Share of As replaced by P required for a target transverse speed of sound in InAs (zinc blende)

At which share of As replaced by P does the transverse speed of sound of InAs (zinc blende) come to 1.66 km/s, to within 0.04 km/s? Calculations with GFN1-xTB in tblite are used to find out. Runs are limited to 0, 25, 50, 75 and 100 %.

The first run, at 100 %, gives 2.36 km/s. The first run used a setting at one end of the range, and its result was too high. Only settings on one side of it remain, so 75 % is run next. It gives 2.12 km/s. A linear estimate from the last two points puts the target near 27 %. The run at 25 %, the closest available setting, gives 1.67 km/s. Result: 25 %, with 1.67 km/s. The target of 1.66 km/s is met after three runs.